Finding the biaxial strain in the (0001) plane that gives Ga2O3 (R-3c) a set minimum direct gap

The task: find the biaxial strain in the (0001) plane that gives Ga2O3 (R-3c) a minimum direct gap of 2.775 eV, within 0.030 eV. We calculate with LDA in GPAW. We take the structures as relaxed with PBEsol. We can run the calculation only at -1.6, -0.8, 0, +0.8 and +1.6 %.

We begin with 0 %. This gives 2.919 eV. Too high. To find the direction we need a second point. At +1.6 % the result is 2.564 eV.

The linear estimate from the last two runs is about +0.65 %. The nearest setting we can use is +0.8 %. The result is 2.771 eV. This meets the target of 2.775 eV. The search ends.